For Nb2CN (P-3m1), the biaxial strain in the (0001) plane giving a Fermi velocity of 4.55 ×10⁵ m/s within 0.01 ×10⁵ m/s is searched for, using PBEsol as implemented in Quantum ESPRESSO. The settings considered here are restricted to -1, 0, +1 and +2 %.

At +1 %, a value of 4.43 ×10⁵ m/s is obtained. As the value lies below the target and one run alone does not indicate the trend, 0 % is tried next, giving 4.48 ×10⁵ m/s. A linear estimate from the last two runs places the target near -1.4 %. The closest setting available is -1 %, and it yields 4.55 ×10⁵ m/s. The result is therefore sufficiently close to the target of 4.55 ×10⁵ m/s, and no further runs were needed.